### Adjusting biaxial strain in the (100) plane to reach a given maximum atomic spin moment in NbMnS4 (Amm2)

This search finds the biaxial strain in the (100) plane for which NbMnS4 (Amm2) reaches a maximum atomic spin moment of 2.99 μB, with a tolerance of 0.01 μB. Runs use PBE in CP2K. The calculations used structures previously relaxed with rev-vdW-DF2. Only the following settings are available for runs: 0, +0.8, +1.6 and +2.4 %.

The first run, at +1.6 %, gives 2.92 μB. This is too low, and one run does not show which direction raises it. A second run at +2.4 % gives 2.99 μB. That meets the target within the tolerance. The search stops here after two runs.